I looked for the biaxial strain in the (001) plane at which CrS2 (Fd-3m) has a strain normal to the plane of 1.2 %, within 0.3 %. The runs used PBEsol in VASP. We can only run it at -3, -1.5, +1.5 and +3 %.

At -3 %, the result was 2.7 %.

We are too high at this point. It is known that a crystal that is stretched in a plane usually gets thinner across it. That points to -1.5 %, which gives 1.4 %. This lies within the tolerance of the target. The search took two runs.